The mean nearest-neighbour distance of MgZnIN (R3m) is to be brought to 2.408 Å, within 0.005 Å, by adjusting the pressure. Each setting is calculated with PBE+D3 using SIESTA 5.4.2. Calculations are available only at the following settings: 0, 4, 8, 12 and 16 GPa.

At 4 GPa, the first run yields 2.379 Å. Because pressure usually brings the atoms closer together, a value that is too low points the search towards 0 GPa, where the result is 2.410 Å. The result agrees with the target of 2.408 Å within the tolerance, so the search stops here.